**Finding the share of Ge replaced by Hf that gives GeO2 (rutile) a chosen volume per atom**

The target is a volume per atom of 10.26 Å³ for GeO2 (rutile), within 0.10 Å³, and the variable to adjust is the share of Ge replaced by Hf. Each run was a calculation with PBEsol in VASP 6.6.1. In practice, runs were possible at the following settings and no others: 0, 25, 50, 75 and 100 %.

The first run, at 0 %, gives 9.43 Å³. The first run used the setting at one end of the available range, and the value it gave was too low. This meant that only the settings on one side of it were left to try, so the next run used 50 %, which gave 10.95 Å³. A linear estimate based on the last two runs gives about 27 %. The nearest available setting is 25 %, and there the result is 10.23 Å³. This lies close enough to the target of 10.26 Å³, and the search was therefore stopped after three runs.